Task: tune the uniaxial strain along z until BaZrO3 (cubic perovskite) has a volume per atom of 14.70 Å³, within 0.02 Å³. All runs are PBEsol in the unnamed plane-wave code. The available settings are limited to 0, +0.6, +1.2, +1.8 and +3 %, and the answer must be sought among these.

We started at 0 % and got 14.61 Å³. The value so far is too low. Since stretching a crystal usually gives it more volume, the next run uses +1.2 %, which gives 14.79 Å³.

The linear estimate says about +0.60 %. We ran the nearest available setting, +0.6 %, and got 14.70 Å³. +0.6 % does it, with 14.70 Å³. That is three runs in total.